In this exercise, the pressure is varied until the density of CS2 (rutile) lies within 0.020 g/cm³ of 1.712 g/cm³. The density is calculated with r2SCAN+rVV10 in the unnamed code. You may choose from 0, 0.5, 1, 1.5 and 2 GPa, and no other settings are possible.

The first run, at 0 GPa, gives 1.600 g/cm³. So far the result is too low, and it is known that pressure raises the density. The search therefore continues with 0.5 GPa and obtains 1.707 g/cm³. That is close enough to 1.712 g/cm³ to lie within the tolerance, so the search stops after two runs.